Which of 11 crystals that contain lead has a band gap of 1.763 eV, within 0.070 eV? Candidates are calculated one by one with r2SCAN in GPAW 26.7.0.

Formation energy of the candidates, from earlier calculations:

\begin{tabular}{lrr}
\hline
candidate & structure & formation energy (eV/atom) \\
\hline
LaAgPbTeO6 & F-43m & -1.56 \\
BaSn2PbO6 & Pmm2 & -2.01 \\
Ge4SnPb & P2\_1 & 0.11 \\
PbSb & P4/mmm & 0.07 \\
ZnPbSeS & P4/mmm & -0.46 \\
Cs3CdPb2F9 & P-3m1 & -2.70 \\
Pb6Te3Se2S & Cm & -0.57 \\
Si5Ge6Pb & Cm & 0.10 \\
Sn2Pb3Se4S & Cm & -0.56 \\
Ag2Pb & antifluorite & 0.27 \\
GeSn2Pb4C & P3m1 & 0.59 \\
\hline
\end{tabular}

For crystals that contain lead, a higher formation energy has mostly gone with a smaller band gap in earlier results. That trend steers the selection.

The first crystal calculated is Sn2Pb3Se4S, with a band gap of 0.240 eV. The result is below target, so LaAgPbTeO6, with a lower formation energy of -1.56 eV/atom, is next. It gives 0.858 eV. This lies below the target. A crystal with a lower formation energy is tried next: BaSn2PbO6, at -2.01 eV/atom. The result is 1.787 eV. That matches the target of 1.763 eV, so this crystal is the answer. Search closed after three runs.